Search over the share of Ge replaced by Si for HfRhGe (P-62m), target lattice parameter a 6.6566 Å, tolerance 0.0070 Å. Method MACE-MPA-0, program MACE 0.3.16. Runs can be set up at 0, 33.3, 66.7 and 100 %. Intermediate settings are not possible.

Initial setting 66.7 %. Result: 6.6377 Å. The value is below the target, and the direction is not yet known. Second run at 33.3 % gives 6.6565 Å. That meets the target 6.6566 Å within tolerance. Search stopped after two runs.